We searched 13 crystals of space group C2/m for a crystal whose longitudinal speed of sound equals 5.30 km/s to within 0.20 km/s, calculating one candidate at a time with PET-OMat-S in UPET. Values of the mean nearest-neighbour distance from earlier calculations are given for all candidates in the table that follows.

```
candidate	mean nearest-neighbour distance (Å)
Ta5MoC6	2.2081
Ti5Al3N8	2.0592
Co5Pd3	2.5455
NaLiTi2O4	2.0987
TiNb2VO8	2.0073
ScIn7N8	2.3319
TaAg5	2.8524
Hf2SiN3	2.0558
TaCo5	2.4529
Zn2Ni3Pt	2.5576
Pt2MoSnS8	2.4291
Y6ScGaN8	2.3587
Na2GePbS4	2.6209
```

Earlier results for crystals of space group C2/m showed that those with a larger mean nearest-neighbour distance mostly had a lower longitudinal speed of sound. This guided the choice of candidates.

The first candidate was Ti5Al3N8, for which the longitudinal speed of sound came out as 9.92 km/s. The next candidate, Na2GePbS4, was chosen for its larger mean nearest-neighbour distance of 2.6209 Å, because the previous value was too high. It gave 3.44 km/s. According to a linear estimate, the target corresponded to a mean nearest-neighbour distance of about 2.4597 Å. The next candidate was TaCo5 (2.4529 Å), which gave 5.25 km/s. This value agreed with the target of 5.30 km/s within the tolerance, and the crystal was taken as the one sought.